Exercise: which of 14 crystals of space group R-3m has a density of 10.36 g/cm³, within 0.50 g/cm³? The density is calculated with PBEsol in VASP, one candidate at a time.

We start from the mean atomic mass, which is known for all candidates:

```
candidate	mean atomic mass (u)
MgZrN2	35.9
RuW	142.5
Ru2N	72.0
TaCo3	89.4
Ca2PCl	36.6
RbKMn2O3	40.3
In2Fe3Mo3	85.6
Hf3SnS8	75.9
Na2Ni3SbO8	33.7
Ta2CS	101.5
NbMo4	95.3
CoNiPt2	126.9
Rb4LiF5	44.4
Co3Pd2	77.9
```

What do earlier results tell us? For crystals of space group R-3m, the density is mostly higher when the mean atomic mass is higher. We pick candidates with this in mind.

1. The first candidate is RuW. Its density comes out as 16.18 g/cm³.
2. We are too high. A crystal with a lower mean atomic mass should help. Ta2CS has 101.5 u and gives 12.48 g/cm³.
3. A straight line through the last two results puts the target at a mean atomic mass of about 78.0 u. Of the crystals left, Co3Pd2 comes nearest, with 77.9 u. It gives 10.52 g/cm³.

So this is the crystal we wanted. The search took three runs.